Task: find the biaxial strain in the (100) plane at which the mean nearest-neighbour distance of ZnCdO2 (P-4m2) reaches 2.0397 Å, within 0.0006 Å. Calculations use PBEsol in SIESTA 5.4.2. Runs are possible at -1, -0.5, 0, +0.5 and +1 % only.

The first run is at 0 %. It gives 2.0342 Å.
The last result was too low. The next step follows because stretching a crystal usually moves its atoms apart. It is +1 %, which gives 2.0393 Å.
The result is close enough to 2.0397 Å. The search ends here, after two runs.